Matching a wanted minimum direct gap within crystals that contain arsenic

Here 13 crystals that contain arsenic are checked one at a time for a minimum direct gap of 2.84 eV, to within 0.20 eV, using HSE06 in VASP. Here is the mean nearest-neighbour distance of each candidate, from earlier calculations.

```
candidate	mean nearest-neighbour distance (Å)
Al2AsP (Pmn2_1)	2.3900
GaIn6As7 (R3)	2.5778
Al2GaAs3 (Imm2)	2.4570
YAsO3 (R3m)	1.8728
Sc6AsN5 (P31m)	2.1321
ZnSiSbAs (I2_12_12_1)	2.4658
InAsO3 (R3m)	1.8558
CdGeAs2 (I-42d)	2.4965
Al4Sb2AsP (Cm)	2.4704
In2CuAsSe2 (I-4m2)	2.5377
Ga3As2P (I-4m2)	2.4180
In6AsN5 (P31m)	2.1925
GaInAs2 (P3m1)	2.5121
```

For crystals that contain arsenic, the mean nearest-neighbour distance and the minimum direct gap have mostly moved in opposite directions in earlier results. So we pick candidates with that in mind.

1. First up is YAsO3, with a minimum direct gap of 5.75 eV.
2. That is above the target. A crystal with a larger mean nearest-neighbour distance should help, so In6AsN5 (2.1925 Å) is next, giving 0.43 eV.
3. The linear estimate is a mean nearest-neighbour distance of about 2.0477 Å. Sc6AsN5, whose mean nearest-neighbour distance is 2.1321 Å, comes nearest and gives 2.76 eV.

Found it after three runs. The search ends.